PET-OMat-S calculations with UPET 0.3.1 locate the strain along [001] under uniaxial stress giving InBi (P4/nmm) a density of 8.584 g/cm³ (tolerance 0.006 g/cm³). Calculations are available only at -2.4, -1.2, 0, +1.2 and +2.4 %.

The run at 0 % returns 8.557 g/cm³.

Because stretching a crystal usually lowers its density, a value that is too low points to −1.2 %. It gives 8.582 g/cm³.

With this result within tolerance, the search for 8.584 g/cm³ ends.